The question here: at what share of Be replaced by Zn does the lattice parameter a of Be4CdAu3 (R3) reach 6.752 Å, within 0.006 Å? We answer it with PBE calculations in VASP. Keep in mind that the runs are limited to 0, 6.25, 12.5 and 25 %.

We start at 12.5 % and get 6.682 Å. Too low so far. A second run at 0 %, to learn the direction, gives 6.627 Å. Going by a straight line through the two latest runs, the target sits at about 28.4 %. We run at 25 % and obtain 6.748 Å. This is within the tolerance, and no further runs are needed.